I searched 10 crystals that contain arsenic for a density of 2.78 g/cm³, allowing 0.10 g/cm³ either way, calculating one candidate at a time with PBEsol in VASP 6.6.1. Each candidate is listed below with its mean atomic mass, known in advance.

```
candidate   structure  mean atomic mass (u)
Al5InAs6         P3m1                 58.27
Fe2SbAsS2        P2_1                 62.08
Li6AsPO8           Pm                 17.22
GaIn5As3N3       P3m1                 75.88
GaIn4As4P        Imm2                 85.97
Si2As3PO14         P1                 26.79
AlGa3As2N2         Pm                 51.75
Ti4AsC          I-4m2                 46.40
Zr2Hf2AsC3       R-3m                 81.30
Ga6AsP2N3        P3m1                 49.77
```

For crystals that contain arsenic, the earlier data suggest a pattern: the mean atomic mass and the density mostly rise together. So when I needed a higher density, I looked at candidates with a higher mean atomic mass. First I calculated GaIn5As3N3 and got 7.50 g/cm³. The value lies above the target, so I went on to Li6AsPO8, whose mean atomic mass is lower (17.22 u). It gave 2.84 g/cm³. With this result within the tolerance, the search is over after two runs, and this is the crystal I was after.